## Finding the thickness of a film with (11-20) faces that gives ZnHgTeSe (P3m1) a target band gap

Question: at which thickness of a film with (11-20) faces does the band gap of ZnHgTeSe (P3m1) come to 1.14 eV, within 0.03 eV? I answer it with r2SCAN calculations in VASP 6.6.1. My choice is limited to 6.5, 8.6, 10.8 and 12.9 Å.

At 8.6 Å the result is 1.41 eV.

Above the target. To find the direction, I add a run at 10.8 Å. It gives 1.13 eV. This result is within the tolerance, so no further runs are needed.